For VWO4 (Cmmm), where does the volume per atom hit 10.635 Å³, to within 0.010 Å³, as we vary the strain along [010] under uniaxial stress? We find out with PBE in VASP 6.6.1. What we have to work with is a fixed set of settings, namely -4.5, -3, -1.5 and 0 %.

Our opening run at -3 % yields 10.695 Å³.

What we have so far is too high. Physics helps here: stretching a crystal usually gives it more volume. Following that, the next setting is -4.5 %, and it gives 10.639 Å³. That is within the tolerance of the target, so the search stops here.